# Exercise: setting the minimum direct gap of WMoTe2Se2 (P-6m2) by changing the biaxial strain in the (0001) plane

Here the task is to tune the biaxial strain in the (0001) plane until the minimum direct gap of WMoTe2Se2 (P-6m2) is 0.985 eV, within 0.020 eV. The runs are done with PBE+D3(BJ) in VASP. The available runs cover -1.2, 0, +1.2 and +2.4 %, and no other settings.

At 0 %, the first calculation gives 0.879 eV. We are below the target. To find out which direction helps, we run at +1.2 % as well, which gives 0.737 eV.

The linear estimate from the last two runs is about −0.9 %. Of the available settings, −1.2 % is nearest. It gives 0.995 eV. That meets the target of 0.985 eV within the tolerance, and the search ends.